## Minimum direct gap of CeO2 (fluorite) as a function of biaxial strain in the (001) plane

Calculations with PBEsol in CP2K are used to determine the biaxial strain in the (001) plane at which CeO2 (fluorite) has a minimum direct gap of 2.094 eV, within 0.006 eV. Calculations are available only at 0, +0.75, +1.5 and +2.25 %, so the question can be answered only for these settings.

Starting at +0.75 %, the calculation returns 2.134 eV. Too high a value after one run leaves the direction open, so +1.5 % is tried next and gives 2.094 eV. This lies within the tolerance, and the search ends.